At which share of In replaced by Ga does the Young's modulus of InP (zinc blende) come to 122.0 GPa, within 2.0 GPa? This is answered with calculations using PET-OMat-S in UPET. The choice is limited to 0, 25, 50, 75 and 100 %, because runs were possible only at these settings.

At 75 %, the first calculation gives 103.9 GPa. Too low so far, and with only one run the direction is not known. A second run at 25 % gives 85.5 GPa. The last step went the wrong way, so the next run is at 100 %, on the other side. It gives 122.4 GPa. This meets the target within the tolerance, which ended the search.